### Finding the pressure that gives ZrSi3O8 (R3m) a chosen mean nearest-neighbour distance

This section looks for the pressure at which ZrSi3O8 (R3m) has a mean nearest-neighbour distance of 1.636 Å. A deviation of 0.001 Å is allowed. The calculations use rigid-ion Morse in LAMMPS 22 Jul 2025. The set of possible settings is 0, 0.5, 1, 1.5 and 2 GPa, and no others can be run.

The first run, at 0 GPa, gives 1.638 Å.

So far the result is too high. Since pressure usually brings the atoms closer together, the next setting should be 0.5 GPa. The run with 0.5 GPa gives 1.636 Å. This is within the tolerance. The search is complete.